Search over strain along [1-100] under uniaxial stress for a wanted band gap in MgCd2Se3 (P3m1)

Runs with PBEsol in GPAW are to find the strain along [1-100] under uniaxial stress at which the band gap of MgCd2Se3 (P3m1) is 0.79 eV, within 0.01 eV. Only 0, +1.5, +3 and +4.5 % are available as settings.

At 0 % the result is 0.95 eV. Value too high at the extreme setting of the first run. That leaves settings on one side only. Next: +3 %, giving 0.85 eV. A straight line through the last two results points to about +4.8 %. +4.5 % is the nearest setting and gives 0.79 eV. This is within tolerance, and the search ends after three runs.

The runs are collected in the table below, earliest first.

```
strain (%)  band gap (eV)
0                    0.95
3                    0.85
4.5                  0.79
```